# Among crystals of three elements, a crystal with the wanted volume per atom

Which of 11 crystals of three elements has a volume per atom of 15.7 Å³, within 0.5 Å³? The volume per atom is calculated with PBEsol in CP2K 2026.2, one candidate at a time. The table below gives the known mean atomic mass of each candidate.

```
candidate         mean atomic mass (u)
CaSnO3 (R-3)                        41
Si3Sn2Pb3 (R3m)                    118
AlAuSe2 (P-3m1)                     95
TiTaSi4 (F222)                      57
SrSnO3 (R-3c)                       51
MgAs2O6 (C2/m)                      30
Mg2ZnP2 (I4/mmm)                    35
La5LuO9 (R3)                        68
Ag2PtH4 (I4/mmm)                    59
CdSO4 (Pmn2_1)                      35
GaAgSe2 (I-42d)                     84
```

Earlier results for crystals of three elements show that those with a higher mean atomic mass mostly have a larger volume per atom. This guides the choice of the next candidate.

The first result is that of MgAs2O6: 12.6 Å³. The result lies below the target. The next candidate therefore has a higher mean atomic mass: CaSnO3, at 41 u, which gives 13.8 Å³. The result is too low. Turning to a higher mean atomic mass, the next candidate is SrSnO3 (51 u), which gives 13.7 Å³. With SrSnO3, the result moved in the wrong direction, so the mean atomic mass does not fully determine the outcome. The search continues from here. With the value too low, a candidate with a higher mean atomic mass follows. Ag2PtH4, whose mean atomic mass is 59 u, gives 10.6 Å³. Contrary to the rule of thumb, Ag2PtH4 lies further from the target, which shows that the mean atomic mass alone does not decide the result. The search goes on. With the value too low, a candidate with a higher mean atomic mass follows. La5LuO9, whose mean atomic mass is 68 u, gives 15.7 Å³. With this, the search has found the crystal it was looking for after five runs.